Controlling the maximum zone-centre phonon frequency without LO shift of In2AsP (P-4m2) through the biaxial strain in the (001) plane

Which biaxial strain in the (001) plane brings the maximum zone-centre phonon frequency without LO shift of In2AsP (P-4m2) to 317.58 cm⁻¹, within 1.00 cm⁻¹, was established by successive GFN1-xTB calculations with tblite 0.8.0. Calculations are available only at -3, -1.5, 0, +1.5 and +3 %, so the search is confined to these settings.

The search begins at 0 %, where the value is 327.17 cm⁻¹. The result lies above the target. To find out which way to go, a further run at -3 % was performed, which gives 339.77 cm⁻¹.

The previous step went the wrong way, so the setting was moved in the opposite direction, to +1.5 %, where the value is 322.39 cm⁻¹. A linear estimate based on the two most recent runs places the target near +2.7 %, so the next calculation is made at +3 %, the closest available setting. It yields 317.10 cm⁻¹. This is close enough to the target of 317.58 cm⁻¹, and the search ended after four runs.

The following table gathers all of the runs described above, arranged in the order in which they were made.

```
strain (%)  max. phonon at Γ, no LO shift (cm⁻¹)
0                                         327.17
-3                                        339.77
1.5                                       322.39
3                                         317.10
```